# Searching crystals of space group P3m1 that contain manganese for a target Debye temperature

The Debye temperature of 12 crystals of space group P3m1 that contain manganese is not yet known. One with 209.74 K, within 10.00 K, is wanted. They are calculated one at a time with SevenNet-0 in SevenNet. The table below gives the mean nearest-neighbour distance of each candidate, taken from earlier calculations.

| candidate | mean nearest-neighbour distance (Å) |
|---|---|
| MnCo2Ni | 2.45 |
| MnFe2Co | 2.42 |
| MnCd2NiS4 | 2.37 |
| MnFeCo4Ni2 | 2.45 |
| MnFe2Ni | 2.44 |
| ZrHf3Mn8 | 2.57 |
| ZrNb2Mn8Al | 2.51 |
| MnCo9PdPt | 2.51 |
| Zr2NbMn8Al | 2.51 |
| MnFe2Pt | 2.54 |
| Zr3HfMn8 | 2.58 |
| Mn2HgTe2Se | 2.68 |

For crystals of space group P3m1 that contain manganese, earlier results link mean nearest-neighbour distance and Debye temperature. A larger mean nearest-neighbour distance usually comes with a lower Debye temperature. The next candidate is chosen on this basis.

The search starts with MnCo9PdPt, whose Debye temperature is 322.94 K. The value is too high. So the next pick is Zr3HfMn8, whose mean nearest-neighbour distance is larger, at 2.58 Å. It gives 208.18 K. This is the crystal that was sought. The search ends.